**Crystals of four elements and their mean nearest-neighbour distances: finding a match**

So here's the problem: of 11 crystals of four elements, which one has a mean nearest-neighbour distance of 2.07 Å, to within 0.03 Å? We'll compute the mean nearest-neighbour distance one candidate at a time, with MS0 in VASP.

Here's the mean atomic mass of each candidate, known before we start.

| candidate | structure | mean atomic mass (u) |
|---|---|---|
| CaTaNO2 | P4mm | 53 |
| HfTiN2O | I4mm | 54 |
| Sr2SiGeO6 | Fm-3m | 37 |
| TlAgHg2Te4 | I-42m | 153 |
| Ga2In2AsN3 | R3m | 61 |
| WMoSiC | Pmm2 | 80 |
| AlB2SbP2 | P3m1 | 39 |
| GeSnSeS | R3m | 76 |
| B3SbAsP | Imm2 | 43 |
| SiSnPb2P4 | I-4 | 86 |
| Ba2ZrPbO6 | Fm-3m | 67 |

We can lean on what is known for crystals of four elements. There, those with a higher mean atomic mass have mostly shown a larger mean nearest-neighbour distance, and this guides the choice.

For the first run we take HfTiN2O and get 1.93 Å.

Since that's too low, we look for a higher mean atomic mass. For Ba2ZrPbO6 the mean atomic mass is 67 u, and the result is 2.28 Å.

The linear estimate says a mean atomic mass of about 59 u. The best match left is Ga2In2AsN3, with 61 u, and it comes out at 2.06 Å.

That is within the tolerance, so this crystal is the one we were looking for, found after three runs.